### A search among crystals that contain molybdenum for a given minimum direct gap

The task is to find, among 9 crystals that contain molybdenum, one with a minimum direct gap of 1.796 eV ± 0.100 eV. Candidates are calculated one by one with r2SCAN in Quantum ESPRESSO 7.5. The geometries come from an earlier relaxation with PBEsol.

For all candidates the mean atomic mass is known in advance.

```
candidate,mean atomic mass (u)
MoSi2 (P6_222),51
MoN2 (P6_3/mmc),41
WMoO6 (Fm-3m),47
MgMoN2 (P6_3/mmc),37
WMoO6 (P4mm),47
HfAg2MoO6 (R-3),59
Li2HfMoO6 (R3),38
WMoO6 (Amm2),47
Mg2CrMoO8 (Amm2),27
```

The candidates are crystals that contain molybdenum. In earlier results for such crystals, a higher mean atomic mass mostly went with a smaller minimum direct gap. This rule guides the search.

The first calculation, for WMoO6 (Fm-3m), gives 0.402 eV. Since this falls short of the target, the search moves to a lower mean atomic mass. MgMoN2 has 37 u and gives 1.817 eV. This is the crystal sought. The search took two runs.